### Searching crystals that contain germanium for a target elastic constant C33

The target is an elastic constant C33 of 70.2 GPa, within 10.0 GPa. The candidates are 10 crystals that contain germanium. Each is calculated in turn with MACE-MPA-0+D3(BJ) in MACE 0.3.16.

The volumes per atom below are taken from earlier calculations, one per candidate.

\begin{tabular}{lrr}
\hline
candidate & structure & volume per atom (Å³) \\
\hline
Mg2SiGeN4 & I-4 & 11.183 \\
Zn4Si3GeAs8 & P-4 & 21.783 \\
ZrSiGePbO8 & I-4 & 10.806 \\
GeO2 & rutile & 9.563 \\
Hf4Ti2SiGeO16 & P-4m2 & 11.768 \\
Zn4SiGeSn2O12 & R3 & 10.313 \\
TiZn2GeO6 & R3 & 10.301 \\
GeBiTe3 & P-31m & 32.368 \\
Mg2GeSnO6 & R3 & 10.474 \\
Ga2GeS & I-42d & 22.010 \\
\hline
\end{tabular}

The choice rests on earlier results for crystals that contain germanium. There, a larger volume per atom mostly comes with a lower elastic constant C33.

1. Zn4SiGeSn2O12 is calculated first. Its elastic constant C33 is 288.7 GPa.
2. The value is too high. We choose Zn4Si3GeAs8, whose volume per atom is larger, at 21.783 Å³. It returns 92.1 GPa.
3. A straight line through the last two results puts the target at a volume per atom of about 23.061 Å³. Among those left, Ga2GeS comes nearest, at 22.010 Å³. It gives 74.5 GPa.

This matches the target of 70.2 GPa. The crystal sought is found after three runs.